**Matching a set elastic constant C33 within a group of crystals that contain tantalum**

Search over 11 crystals that contain tantalum for an elastic constant C33 of 327.0 GPa within 20.0 GPa. Method: PET-OMat-S in UPET, one candidate per run.

The table lists the formation energy of every candidate, as known from earlier calculations.

```
candidate          formation energy (eV/atom)
TaNb2N3 (P-6m2)                       -1.1651
Ta3NbN2 (P3m1)                        -0.8286
TaVWC2 (R3m)                          -0.4118
Ta3W2C5 (R-3m)                        -0.2720
CaMgTa2N4 (I-4m2)                     -1.0729
Zr2Ta2VN5 (P-6m2)                     -1.2467
TaMo2 (P4/mmm)                        -0.1445
TaMoN (P3m1)                          -0.4909
TaMnC (I-4m2)                         -0.1336
TaVCo2 (P4/mmm)                       -0.1358
TiTaNb5N7 (I4mm)                      -1.0892
```

Among crystals that contain tantalum, a higher formation energy has mostly gone with a lower elastic constant C33 in earlier results, and the choice follows this. The first run, for TaVCo2, gives 288.1 GPa. Too low. Next is Ta3W2C5, whose formation energy is lower (-0.2720 eV/atom). Result: 513.2 GPa. Linear estimate from the last two results: formation energy about -0.1593 eV/atom. Closest remaining: TaMo2 at -0.1445 eV/atom, result 381.8 GPa. Result: none found. The results so far and the search rule place the wanted formation energy between -0.1445 eV/atom and -0.1358 eV/atom, but no untried candidate lies in that range. Closest: TaVCo2, with 288.1 GPa.